Given 14 crystals that contain antimony, we look for one whose longitudinal speed of sound equals 3.180 km/s within 0.070 km/s, calculating candidates one by one with r2SCAN+D3(BJ) in VASP. Earlier calculations give the following values of mean nearest-neighbour distance for the candidates.

| candidate | structure | mean nearest-neighbour distance (Å) |
|---|---|---|
| Al3GaSb2P2 | P-4m2 | 2.48 |
| BSb | zinc blende | 2.27 |
| InAlSb2 | P3m1 | 2.71 |
| AlSb | Pa-3 | 2.63 |
| Al2SbAs | P-4m2 | 2.52 |
| Ga2SbAs | P-4m2 | 2.52 |
| Al3BSb2As2 | Amm2 | 2.37 |
| In3Sb2P | Imm2 | 2.64 |
| Al4Ga2Sb3P3 | Pm | 2.45 |
| Mg3Sb2 | P-3m1 | 2.86 |
| Al3InSb2As2 | Amm2 | 2.55 |
| Ga3SbAsP | Imm2 | 2.45 |
| In3SbAsP | Imm2 | 2.64 |
| BiSb7 | R3m | 2.93 |

Among crystals that contain antimony, a larger mean nearest-neighbour distance mostly goes with a lower longitudinal speed of sound, according to earlier results. The search uses this rule.

We begin with In3Sb2P and obtain 3.977 km/s. The value exceeds the target, so the choice moves to a larger mean nearest-neighbour distance. Mg3Sb2 (2.86 Å) gives 4.332 km/s. Mg3Sb2 does not follow the expected trend, and its result lies further from the target. Factors other than the mean nearest-neighbour distance play a part. We continue. As the last result is too high, we move to BiSb7, whose mean nearest-neighbour distance is larger at 2.93 Å, and obtain 3.223 km/s. Since this agrees with the target 3.180 km/s, the crystal sought has been found.